There are 14 candidates, all crystals that contain germanium. The goal is a minimum direct gap of 0.612 eV, with a tolerance of 0.100 eV. Calculations use rSCAN in VASP, one crystal at a time. All crystal structures come from an earlier relaxation with r2SCAN.

The table below gives the known mean atomic mass of each candidate.

```
candidate      structure  mean atomic mass (u)
Si2GeN4           P2_1/m                 26.40
SiGeAs2O            P2_1                 53.31
Li2GeSe3            Imm2                 53.90
ZnGeO2              Cmmm                 42.50
Ge2SiN4           P2_1/m                 32.77
Si11Ge5               Pm                 42.01
ZrTi2GeO8             Cm                 32.30
Si3Ge                R3m                 39.22
ZnGeAs2            I-42d                 71.96
HfIn4Si2GeO14         Cm                 45.03
GeO2              rutile                 34.88
GaGe2SbTe5            Cm                108.30
Mg2CdGe3O6            Cm                 39.58
Si5GeSn2            Cmm2                 56.31
```

Earlier results for crystals that contain germanium show a trend. Those with a higher mean atomic mass mostly have a smaller minimum direct gap. This guides the choice.

First up: ZnGeO2, with a calculated minimum direct gap of 1.053 eV. The value lies above the target. A candidate with a higher mean atomic mass is needed. SiGeAs2O, at 53.31 u, gives 1.408 eV. The rule of thumb fails for SiGeAs2O. The result moved away from the target. The mean atomic mass is only a partial guide. Next comes ZnGeAs2, chosen for its higher mean atomic mass of 71.96 u because the last result was too high, and it yields 0.559 eV. The result matches 0.612 eV. This crystal is the answer.